I ask at which strain along [001] under uniaxial stress the minimum direct gap of YScAlInN4 (Cm) reaches 1.608 eV, within 0.006 eV, and answer this with PBE calculations in VASP 6.6.1. Only the settings -2.4, -1.2, 0, +1.2 and +2.4 % could be computed, so the answer has to be chosen from among them.

The initial run at 0 % gives a value of 1.621 eV. This is too high, and a single run does not show which direction to take, so I run a second calculation at +1.2 %. It gives 1.593 eV. The search ended without a match. Between the adjacent settings 0 % and +1.2 %, the result passes through 1.608 eV, but neither run falls within the tolerance. Of the two, 0 % comes closest with 1.621 eV. Interpolating linearly, I estimate that the target corresponds to about +0.6 %.